Target longitudinal speed of sound in crystals of space group Pm-3

Goal: a longitudinal speed of sound of 6.3 km/s, within 0.1 km/s, among 8 crystals of space group Pm-3. Method PET-OMAD-S, program UPET 0.3.1, one crystal per run.

Earlier calculations give the following mean nearest-neighbour distance for the candidates.

\begin{tabular}{lr}
\hline
candidate & mean nearest-neighbour distance (Å) \\
\hline
GaMo6As & 2.53 \\
PtRhMo6 & 2.54 \\
Nb6SnSb & 2.69 \\
GaMo6Sb & 2.53 \\
Nb6AlPt & 2.64 \\
Mo6SiGe & 2.50 \\
GaMo6Bi & 2.52 \\
GaMo6P & 2.49 \\
\hline
\end{tabular}

Guide for the search: in earlier results for crystals of space group Pm-3, longitudinal speed of sound mostly falls as mean nearest-neighbour distance rises, a larger mean nearest-neighbour distance going with a lower longitudinal speed of sound.

First candidate: PtRhMo6. Longitudinal speed of sound: 5.7 km/s. To bring the result up, GaMo6P is calculated next, with a smaller mean nearest-neighbour distance of 2.49 Å. It gives 6.5 km/s. From the last two results, linearly, target at mean nearest-neighbour distance ≈ 2.50 Å. Mo6SiGe comes closest with 2.50 Å and gives 6.5 km/s. Too high, so the search moves to a larger mean nearest-neighbour distance. GaMo6As, with 2.53 Å, gives 6.3 km/s. GaMo6As reaches 6.3 km/s, which meets the target. Four runs in total.